We want to find the strain along [0001] under uniaxial stress at which the mean nearest-neighbour distance of Zr3Mn8Si (P3m1) comes to 2.5150 Å, to within 0.0008 Å, and use CHGNet 0.3.0 calculations in the chgnet package for this purpose. The calculations can only be run at the following settings: -2.4, -1.2, 0 and +1.2 %.

The search begins at +1.2 %, where the value is 2.5254 Å.

As stretching a crystal usually moves its atoms apart, and the present value is too high, the search moves towards 0 %. With this setting we obtain 2.5198 Å.

A straight line through the last two runs reaches the target at about -1.0 %. The nearest setting available is -1.2 %, which gives 2.5149 Å.

Since this lies within the tolerance, no further runs are needed. In total the search took three runs.